At which pressure does the longitudinal speed of sound of GaN (wurtzite) come to 7.414 km/s, within 0.010 km/s? We answer this with PET-OMAD-S calculations in UPET. Runs are available at 0, 4, 8 and 12 GPa and at no other setting.

At 0 GPa, the first calculation yields 7.223 km/s. The opening run at the edge of the range returns a value below the target. That leaves settings on one side only, and 8 GPa comes next, with a result of 7.419 km/s. The run at 8 GPa gives 7.419 km/s, which meets the target of 7.414 km/s. The search takes two runs.